## GaAs (NiAs type): lattice parameter c controlled by pressure

For GaAs (NiAs type), the pressure is sought at which the lattice parameter c comes to 6.28 Å (within 0.01 Å). The runs use PBE+D3(BJ) in VASP 6.6.1. The accessible settings are limited to 0, 4, 8 and 12 GPa.

The first run, at 0 GPa, gives 6.36 Å. 4 GPa is chosen next, because the value is too high and pressure usually shortens the lattice parameters. It gives 6.28 Å. This lies within the tolerance of the target, so no further run is needed. Total: two runs.